This search looks for the pressure that gives SiSn3O8 (P2/m) a mean nearest-neighbour distance of 1.9035 Å, to within 0.0020 Å. Each run is a PBEsol calculation in VASP 6.6.1. Calculations are available only at 0, 5, 10 and 20 GPa.

The search starts at 10 GPa. This gives 1.9210 Å.

So far the value was too high. The search moved to 20 GPa because pressure usually brings the atoms closer together. This run gave 1.9041 Å. This is close enough to the target. The search took two runs in all.